This section follows a search through 11 crystals that contain phosphorus for a minimum direct gap of 6.932 eV, with a tolerance of 0.090 eV, where each candidate was calculated in turn with CAM-B3LYP in VASP. The geometries were taken from an earlier relaxation with r2SCAN. The mean atomic mass, already known for each candidate, is listed in the following table.

\begin{tabular}{lr}
\hline
candidate & mean atomic mass (u) \\
\hline
Ga3SbAsP (Cm) & 72.80 \\
Al5Ga3As4P4 (Cm) & 47.98 \\
InP (zinc blende) & 72.90 \\
B3SbAsP (Cm) & 43.35 \\
AlGa3P4 (P-43m) & 45.01 \\
GaP (wurtzite) & 50.35 \\
ZnAlPS (R3m) & 38.85 \\
CuPN2 (I-42d) & 30.63 \\
Al2InSbP2 (Imm2) & 58.75 \\
Al2InP2N (Imm2) & 40.79 \\
Al3SbAsP (Cm) & 51.43 \\
\hline
\end{tabular}

Since earlier results for crystals that contain phosphorus mostly pair a higher mean atomic mass with a smaller minimum direct gap, candidates were chosen with this in mind.

AlGa3P4 is taken first, and its minimum direct gap comes to 5.009 eV. Since the result lies below the target, the next candidate has a lower mean atomic mass. It is CuPN2, at 30.63 u, and it gives 6.961 eV. This is the crystal that was sought, and the search ends here.